# Selecting among crystals that contain selenium by minimum direct gap

Which of 13 crystals that contain selenium reaches a minimum direct gap of 1.17 eV, to within 0.08 eV? Candidates are calculated in turn with HSE06@PBE in GPAW. Structural relaxation preceded these calculations and used r2SCAN. Known values of mean atomic mass for the candidates are as follows.

```
candidate       structure  mean atomic mass (u)
Zn2CdHg3Se3S3        P31m                    98
Cd3HgSe2S2             Cm                    95
SnPbTeSe              R3m                   133
Cd5SeS4              Imm2                    77
Zr3HfSe8            P-4m2                    90
Cs2Se                Fdd2                   115
ZnCdTeSe              R3m                    96
BaSe2                C2/c                    98
Cd6Te4SeS            C222                   108
Pb2TeSe              C2/m                   155
Be4TeSe3            P-43m                    50
Cd2SeS         I2_12_12_1                    84
MgZn8CdSe10          P3m1                    72
```

Earlier results for crystals that contain selenium show that those with a higher mean atomic mass mostly have a smaller minimum direct gap, and this guides the choice of candidates.

1. ZnCdTeSe comes first and gives 1.46 eV.
2. With the result above the target, the search moves to a higher mean atomic mass and takes Cd6Te4SeS (108 u), which gives 1.21 eV.

This is the crystal sought, and the search ends.